**Searching among crystals that contain aluminium for a target effective electron mass**

Among 12 crystals that contain aluminium, we look for one with an effective electron mass of 0.07 mₑ, within 0.01 mₑ. Each candidate is calculated in turn, using LDA in GPAW. Note for reference: the atomic positions and cells were relaxed with PBEsol before these calculations were run.

We already have the band gap for each candidate from previous calculations:

```
candidate,structure,band gap (eV)
NaAlCd2Te4,I-42m,1.0
AlGaO3,Pmn2_1,2.5
AlCd2CuTe4,I-42m,0.7
AlGa2As2P,Imm2,1.2
Al6AsP5,P3m1,1.2
YAl4Ga3N8,Pm,2.4
Al8As5P3,Pm,1.2
InAlSb2,P-4m2,0.4
AlGaInN3,P3m1,0.8
LiAlO2,I4_1/amd,6.0
Ga3AlN4,Pm,2.6
AlInS3,P6_3/mmc,1.0
```

We choose with a rule drawn from earlier results for crystals that contain aluminium: a larger band gap mostly means a larger effective electron mass.

We calculate YAl4Ga3N8 first and obtain 0.26 mₑ.

The result lies above the target. We therefore move to InAlSb2, with a smaller band gap of 0.4 eV, and obtain 0.03 mₑ.

Fitting a straight line to the last two results gives a band gap of about 0.7 eV for the target. The best match left is AlCd2CuTe4, with 0.7 eV, and it gives 0.07 mₑ.

This result is within the tolerance of the target value, so the search stops, having needed three runs.